The question here is at which strain along [001] under uniaxial stress the transverse strain of BaS (rock salt) reaches -0.12 %, within 0.03 %, and we answer it with PBEsol calculations in VASP 6.6.1. What we have to work with is a fixed set of settings, namely -2, -1, +1 and +2 %.

First we try +2 %. That gives -0.26 %.

The value so far is too low, and since a crystal that is stretched in one direction usually shrinks across it, the next setting to try is -1 %, which gives 0.14 %.

Drawing a straight line through the last two points puts the target near +0.9 %, so we go to +1 %, the closest available setting, and get -0.13 %.

This lands close enough to -0.12 %, so we are done after three runs.